SiO2 (P4_12_12): the biaxial strain in the (100) plane needed for a target density

At which biaxial strain in the (100) plane does the density of SiO2 (P4_12_12) reach 2.110 g/cm³, within 0.005 g/cm³? Tersoff calculations in LAMMPS 22 Jul 2025 answer this. Calculations are available only at -1, 0, +1 and +2 %.

Run one, at 0 %: 2.173 g/cm³. The value so far is too high. Since stretching a crystal usually lowers its density, the next run uses +1 %, which gives 2.142 g/cm³. The linear estimate from the last two runs is about +2.0 %. The closest setting available is +2 %, which gives 2.110 g/cm³. This is within the tolerance, so the search ends.